### Searching among crystals of space group R3m that contain phosphorus for a target minimum optical phonon frequency

The search covers 10 crystals of space group R3m that contain phosphorus, looking for a minimum optical phonon frequency of 45 cm⁻¹ within 1 cm⁻¹. I calculated the minimum optical phonon frequency for one candidate at a time, with PET-OMat-S in UPET 0.3.1.

From earlier calculations, the volume per atom of each candidate is already known:

| candidate | volume per atom (Å³) |
|---|---|
| In4SbAs2P | 30.5 |
| ZnPtP2 | 19.7 |
| Ga2In5As3P4 | 26.2 |
| Al4GaP5 | 20.9 |
| Ga3B2P5 | 17.0 |
| Ga5Sb3AsP | 26.9 |
| YAlAsP | 26.8 |
| AlIn6As3P4 | 26.9 |
| Ga3In4P7 | 24.0 |
| Ga4InSb4P | 29.4 |

Among crystals of space group R3m that contain phosphorus, a larger volume per atom has mostly gone with a lower minimum optical phonon frequency in earlier results. I used that to guide the choice.

For the first run I took AlIn6As3P4, and the result is 28 cm⁻¹. The value is too low. Going to a smaller volume per atom leads to ZnPtP2 at 19.7 Å³, which gives 45 cm⁻¹. This is close enough to the target of 45 cm⁻¹, so the search ends here, after two runs.